The task is to determine the biaxial strain in the (001) plane that brings the minimum direct gap of CaCu2O2 (I4_1/amd) to 1.433 eV within 0.010 eV. All runs use PBEsol in CP2K. Structures: relaxed in advance with PBE, not with the method used for these values. The accessible settings are limited to -2, -1, 0, +1 and +2 %.

At 0 %, the first result is 1.374 eV. The value is too low, and the direction of change is not yet known. A second run at −1 % gives 1.313 eV. Drawing a straight line through the last two points puts the target near +1.0 %. The run at +1 %, the closest available setting, gives 1.439 eV. The result meets the target of 1.433 eV within tolerance. The search ends after three runs.

The table below lists every run described above, in order of execution.

| strain (%) | minimum direct gap (eV) |
|---|---|
| 0 | 1.374 |
| −1 | 1.313 |
| 1 | 1.439 |